At which volume per atom does the pressure of In (Pm-3m) reach -1.5 GPa, within 0.2 GPa? We answer this with revPBE calculations in the unnamed code. We can only run the calculations at 26.888, 28.11, 29.333, 31.777, 32.999 and 34.221 Å³.

We start at 34.221 Å³ and get -2.2 GPa. The current value is too low. From physics, a smaller volume means a higher pressure. That points us to 29.333 Å³, and the run gives 1.5 GPa.

A straight line through the last two runs reaches the target at about 33.3 Å³. The nearest available setting is 32.999 Å³, which gives -1.6 GPa. That is within the tolerance, and the search ends after three runs.